The question addressed was at what biaxial strain in the (001) plane the mean nearest-neighbour distance of Cs3I2Br (P4/mmm) would be 3.8217 Å, with a tolerance of 0.0020 Å. It was answered by a series of PBEsol calculations in VASP. The calculations were restricted to 0, +0.5, +1 and +1.5 %, and no other settings were available.

A first calculation was carried out at 0 % and gave 3.8115 Å. The current value was too low, and because stretching a crystal usually moves its atoms apart, the search turned to the side this implied. At +1 % the result was 3.8315 Å.

Drawing a straight line through the two most recent results gave an estimate of about +0.51 %. At +0.5 %, the nearest setting available, the value was 3.8214 Å. The value was within the tolerance, so the search concluded after three runs.